At what biaxial strain in the (010) plane is the mean nearest-neighbour distance of AlGa3P4 (Cm) equal to 2.342 Å, within 0.002 Å? We settle this with PBEsol calculations in VASP. In this set of calculations, runs are possible at -2, -1, 0, +1 and +2 % and nowhere in between.

A first run at 0 % comes out at 2.356 Å. The current value is too high. From physics, stretching a crystal usually moves its atoms apart, so the search moves on to -1 %. The result is 2.341 Å. That is within the tolerance, so the search ends here after two runs.